Target: a uniaxial stress of 1.87 GPa for ZrSeS (P3m1), with a tolerance of 0.20 GPa. We vary the strain along [11-20] under uniaxial stress and calculate each case with PBE+D3(BJ) in VASP. The available runs are at -2.4, -1.2, +1.2 and +2.4 % only.

At -1.2 % the result is -1.44 GPa. The value so far is too low. Since more stretching needs more tensile stress, the next setting to try is +1.2 %, and it gives 1.35 GPa. We moved toward the target but not far enough. The next run, at +2.4 %, gives 2.60 GPa. Between +1.2 % and +2.4 %, which are neighbours, the result passes through 1.87 GPa. Still, neither run is within the tolerance. We report +1.2 % as the closest, at 1.35 GPa. A straight line between the two points gives about +1.7 % for the target.